The runs below search 10 crystals of three elements for one whose band gap is 0.82 eV, allowing 0.10 eV either way. Each run covers one candidate and uses vdW-DF2 in SIESTA. For each candidate, the formation energy is already known from previous calculations. These values are listed below.

```
candidate          formation energy (eV/atom)
Ta2Zn2O7 (C2/m)                       -2.7344
Mg2Zn3O5 (R3m)                        -2.4134
ScGaO3 (P6_3/mmc)                     -2.8872
SiGeO4 (C222_1)                       -2.0910
ScAlO3 (R3m)                          -3.6764
TiPbBr6 (R3)                          -1.5834
K5NaSe3 (P-62m)                       -1.1734
LiY6In (P-6m2)                        -0.0092
ZrTaC2 (R-3m)                         -0.8441
TaNbO5 (Pmc2_1)                       -3.0116
```

Within crystals of three elements, previous results show an opposite trend between the two properties: as the formation energy increases, the band gap mostly decreases. The next candidate is chosen with this in mind.

The search begins with TiPbBr6, which gives 1.27 eV.

The last result is too high, so a crystal with a higher formation energy is next: K5NaSe3, whose formation energy is -1.1734 eV/atom. It gives 0.87 eV.

It matches the target of 0.82 eV, so the search ends here.